### Finding the biaxial strain in the (001) plane that gives Na2SO4 (Fddd) the wanted minimum direct gap

Let's find which biaxial strain in the (001) plane brings the minimum direct gap of Na2SO4 (Fddd) to 4.94 eV, within 0.02 eV. The calculations use PBEsol in CP2K. Before these calculations, the crystal structures had already been relaxed with r2SCAN. We can only run the calculation at a fixed set of settings, namely -1.5, 0, +1.5 and +3 %.

Starting at 0 %, the result is 5.19 eV. That's too high, but one run doesn't tell us which way to go, so we try +3 % next. It gives 4.94 eV. This is close enough to the target of 4.94 eV, and we can stop.